# Finding the share of Ge replaced by C that gives SiGe (Imm2) a target lattice parameter b

The target is a lattice parameter b of 3.28 Å (within 0.01 Å) for SiGe (Imm2). Calculations with PET-OMat-S in UPET 0.3.1 locate the required share of Ge replaced by C. The accessible settings are limited to 0, 16.7, 66.7, 83.3 and 100 %.

We start at 83.3 % and obtain 3.26 Å. This is too low, and one run does not indicate the direction, so a second run at 66.7 % follows. It gives 3.28 Å. Agreement with the target of 3.28 Å is within the tolerance, which concludes the search after two runs.